### Finding the pressure at which GaAlP2 (P3m1) reaches a target lattice parameter c

For GaAlP2 (P3m1), the pressure is varied until the lattice parameter c comes to 6.353 Å, within 0.002 Å. The calculations use PBE in VASP. Calculations are limited to 0, 0.5, 1, 1.5 and 2 GPa.

The first run, at 0 GPa, gives 6.389 Å. The current value is too high. Since pressure usually shortens the lattice parameters, the next run uses 0.5 GPa, which gives 6.377 Å. A straight line through the last two runs reaches the target at about 1.50 GPa. The nearest available setting is 1.5 GPa, which gives 6.352 Å. That meets the target of 6.353 Å. Search complete.

For reference, the runs described so far, in the order they were made:

| pressure (GPa) | c (Å) |
|---|---|
| 0 | 6.389 |
| 0.5 | 6.377 |
| 1.5 | 6.352 |